At what biaxial strain in the (010) plane does Si7Ge3 (R3m) reach a volume per atom of 20.51 Å³, within 0.05 Å³? To find out, I run calculations with Tersoff in LAMMPS. The setup allows runs at -1.6, -0.8, 0, +0.8 and +1.6 %, with no settings in between or beyond these.

The run at 0 % comes out at 20.77 Å³.

The value so far is too high. Since stretching a crystal usually gives it more volume, the next run moves to -1.6 %, which gives 20.30 Å³.

From the last two runs, a linear estimate gives -0.89 %. The closest setting available is -0.8 %, and it gives 20.53 Å³.

The target of 20.51 Å³ is now met within the tolerance, so the search ends after three runs.

The table below lists all runs described above, in the order in which they were made.

```json
[
  {"strain (%)": 0, "volume per atom (Å³)": 20.77},
  {"strain (%)": -1.6, "volume per atom (Å³)": 20.30},
  {"strain (%)": -0.8, "volume per atom (Å³)": 20.53}
]
```